Finding the biaxial strain in the (100) plane at which AlBN2 (Cm) attains a chosen band gap

Using LDA in SIESTA, I searched for the biaxial strain in the (100) plane at which the calculated band gap of AlBN2 (Cm) equals 2.539 eV to within 0.020 eV. Calculations can be carried out only at the following settings: -1.6, -0.8, 0, +0.8 and +1.6 %.

The initial calculation at 0 % resulted in 2.777 eV. With the result above the target and no direction yet known, I tried +0.8 % next, which gave 2.654 eV.

From a linear estimate through the last two points, the target should lie at roughly +1.55 %. I chose +1.6 % as the nearest available setting, which gave 2.548 eV. With this value inside the tolerance, I stopped the search after three runs in total.